The task is to find, among 12 crystals of space group P6_3/mmc, one with an elastic constant C11 of 199 GPa to within 10 GPa. Candidates are calculated one by one with PET-MAD-S 1.6 in UPET.

The volume per atom of each candidate is known from earlier calculations and is listed below.

```
candidate,volume per atom (Å³)
NaAgAs,19.07
AlW2N,12.57
Ti2Al3C4,10.78
Ta4SiC3,12.31
GaInO3,11.49
GaInSe3,24.89
NaCuSi,20.47
Al,15.99
BaAgAs,27.78
NaIn2,26.17
Ta3C2,13.32
CaCuN,13.38
```

The choice is guided by earlier results for crystals of space group P6_3/mmc, in which a larger volume per atom is mostly accompanied by a lower elastic constant C11.

1. The first calculation, for BaAgAs, yields 108 GPa.
2. The value lies below the target, so GaInSe3, whose volume per atom of 24.89 Å³ is smaller, is calculated next, giving 85 GPa.
3. GaInSe3 does not follow the expected tendency: its result moves away from the target, so factors other than the volume per atom play a part. With the result below the target, NaAgAs follows, having a volume per atom of 19.07 Å³, which is smaller. Its result is 119 GPa.
4. The result falls short of the target. The next candidate is therefore Al, whose volume per atom is smaller at 15.99 Å³, and it yields 139 GPa.
5. The result falls short of the target. The next candidate is therefore Ta3C2, whose volume per atom is smaller at 13.32 Å³, and it yields 366 GPa.
6. A linear estimate from the last two results places the target near a volume per atom of 15.28 Å³. The closest remaining candidate is CaCuN, at 13.38 Å³, which yields 192 GPa.

This crystal meets the target within the tolerance and is the one sought, found after six runs.